Search over pressure for Li2I3 (R-3c). Target density of states near the Fermi level: 0.449 states/eV per atom within 0.020 states/eV per atom. Each run is a PBEsol calculation in VASP 6.6.1. Calculations can be done for 0, 2, 4 and 8 GPa and for no other settings.

At 0 GPa, the first calculation gives 0.973 states/eV per atom.

An extreme setting was used for the first run. The value it gave was too high. The search can only move one way from there. 4 GPa came next. It gave 0.503 states/eV per atom.

Right direction, too short a step. Next: 8 GPa. Result: 0.451 states/eV per atom.

The value is within the tolerance. The target was 0.449 states/eV per atom. Runs made: three runs.